## Searching crystals of four elements for a given effective electron mass

Which of 12 crystals of four elements has an effective electron mass of 0.312 mₑ, within 0.030 mₑ? This is answered by calculating the effective electron mass of one candidate at a time, with revTPSS in VASP.

For each candidate, the band gap is already known from previous calculations. These values are listed below.

| candidate | structure | band gap (eV) |
|---|---|---|
| Al2Ga2InSb5 | Cm | 0.62 |
| ScInB2S6 | R-3 | 1.42 |
| BaSn2PbO6 | Amm2 | 1.34 |
| Mg4SiSnO8 | P3m1 | 2.96 |
| Sr2NbAlO6 | I4/m | 2.87 |
| ZrWMoO8 | Cm | 2.87 |
| LaLuAl2O6 | P-3m1 | 3.34 |
| Y2AlIn3N6 | Cm | 0.42 |
| Zn3TeSeS | Imm2 | 1.34 |
| Rb2TaNbO6 | Fm-3m | 1.75 |
| Sr2NbBiO6 | I4/m | 1.97 |
| AlGa2InO6 | R3 | 2.59 |

Among crystals of four elements, earlier results suggest that a larger band gap mostly goes with a larger effective electron mass. The search uses this to choose the next candidate.

The first candidate is Al2Ga2InSb5, and its effective electron mass comes out as 0.044 mₑ.

Too low, so the next choice is ScInB2S6, whose band gap is larger (1.42 eV). The result is 0.776 mₑ.

To bring the result down, the search picks a crystal with a smaller band gap: BaSn2PbO6 (1.34 eV). It gives 0.332 mₑ.

This is the crystal that was looked for, found after three runs.